Finding the pressure that gives ZnSe2C2 (Pc) a target lattice parameter b

For ZnSe2C2 (Pc), we look for the pressure that gives a lattice parameter b of 4.386 Å within 0.003 Å, using PBEsol calculations in GPAW. We restrict the calculations to the settings 0, 2, 4, 6 and 8 GPa, since the setup admits no others.

We begin with a run at 0 GPa. It gives 4.406 Å. The current value is too high. Since pressure usually shortens the lattice parameters, the search moves to 4 GPa, which gives 4.372 Å. A straight line through the last two runs reaches the target at about 2.4 GPa. The nearest available setting is 2 GPa, and it gives 4.388 Å. The value falls within the tolerance. We stop the search.